One by one, 10 crystals of space group P3m1 that contain phosphorus can be calculated with PBEsol in the unnamed plane-wave code. The question is which of them has a Young's modulus of 107 GPa, within 2 GPa. Each candidate's formation energy has been calculated before. The values are as follows.

```
candidate	formation energy (eV/atom)
Al2InAsP2	-0.402
In4SbAs2P	-0.131
In2BP3	0.106
AlGaBiP	-0.108
AlGa5As2P4	-0.238
Ga4SbAs2P	-0.238
In2AuP3	0.006
Al6AsP5	-0.551
AlGa3PN3	-0.548
Al4SbAs2P	-0.347
```

A pattern from earlier results for crystals of space group P3m1 that contain phosphorus helps here: those whose formation energy is higher mostly have a Young's modulus that is lower. First up is Al4SbAs2P, which gives 92 GPa. The result lies below the target. We move to a crystal with a lower formation energy, Al2InAsP2 (−0.402 eV/atom), and get 98 GPa. A linear estimate from the last two results points to a formation energy near −0.485 eV/atom. The closest remaining candidate is AlGa3PN3, with −0.548 eV/atom, and its result is 201 GPa. After three runs, the search stops here. The pattern in the data, together with the rule behind the search, places the wanted formation energy somewhere between −0.548 eV/atom and −0.402 eV/atom. None of the remaining candidates lies in that interval, and the best result so far is 98 GPa, for Al2InAsP2.